### ZrO2 (P4_2/nmc): pressure required for a target basal-plane thermal expansion coefficient at 300 K

The pressure is sought at which ZrO2 (P4_2/nmc) has a basal-plane thermal expansion coefficient at 300 K of 6.59 ×10⁻⁶/K, within 0.20 ×10⁻⁶/K, using calculations with r2SCAN in VASP 6.6.1. No settings other than 0, 5, 10, 15 and 20 GPa were accessible to the calculations.

At 0 GPa, the first run yields 8.63 ×10⁻⁶/K.

The value from the first run, made at an extreme setting, exceeds the target. With the search thus confined to one side, 10 GPa follows and gives 6.61 ×10⁻⁶/K. With this value inside the tolerance, no further runs are needed.